Searching over the biaxial strain in the (100) plane for a wanted band gap of TaNbAl2O8 (Cm)

Here we search for the biaxial strain in the (100) plane that gives TaNbAl2O8 (Cm) a band gap of 3.829 eV, to within 0.010 eV. The calculations are done with PBEsol, using VASP. Only the following settings are open to us for calculations: -3, -2, -1 and 0 %. Any answer must come from one of these.

Our first calculation is at 0 %, and the result is 3.647 eV. With -2 %, the next run gives 3.789 eV. We chose this setting because the first run, made at one end of the range, gave a value that was too low, which leaves only the settings on one side. If we draw a straight line through the last two results, it meets the target at roughly -2.6 %. We take the closest available setting, -3 %, and get 3.858 eV. The search ends without a matching setting. The target of 3.829 eV lies between the results for -3 % and -2 %, which are neighbouring settings, but neither result is within the tolerance. The closer of the two is -3 %, with 3.858 eV. A straight line between the two results would reach the target at about -2.6 %.